Here's the question. At what pressure does the lattice parameter c of Si7Ge (Cmm2) reach 9.3989 Å, within 0.0090 Å? We answer it with PET-OMAD-S calculations in UPET 0.3.1. Runs are possible at 0, 1.5, 3 and 4.5 GPa. That's the full list.

We start at 3 GPa. That gives 9.3343 Å. Our value is too low. Because pressure usually shortens the lattice parameters, the next step is 0 GPa. It gives 9.4567 Å. Put a straight line through those two points. The target sits at roughly 1.4 GPa. We run 1.5 GPa, the nearest setting, and get 9.3932 Å. That is close enough to 9.3989 Å. The search is done after three runs.